Which biaxial strain in the (0001) plane gives LaLuBiAs (R3m) a mean nearest-neighbour distance of 3.0144 Å, to a tolerance of 0.0030 Å? Runs with r2SCAN in VASP settle the question. Calculations are available at the following settings only: -1.5, 0, +1.5 and +3 %.

The search begins at +1.5 %, which gives 3.0344 Å. The value so far is too high. Since stretching a crystal usually moves its atoms apart, the next setting is 0 %, which gives 3.0136 Å. That result lies within the tolerance, and the search is complete. The runs, interpolated, put exactly 3.0144 Å at a setting of about +0.06 %.